**The biaxial strain in the (0001) plane at which Ti2TaW3 (P3m1) reaches a set density**

This section looks for the biaxial strain in the (0001) plane that gives Ti2TaW3 (P3m1) a density of 14.257 g/cm³, within 0.020 g/cm³. All runs use PBEsol in SIESTA. Calculations are available only at -0.8, 0, +0.8 and +1.6 %.

The starting point is +0.8 %. There the value is 14.138 g/cm³.

A result that is too low calls for a change of setting. The change is chosen because stretching a crystal usually lowers its density. 0 % is taken next. It yields 14.253 g/cm³.

This value is close enough to the target. The search is complete.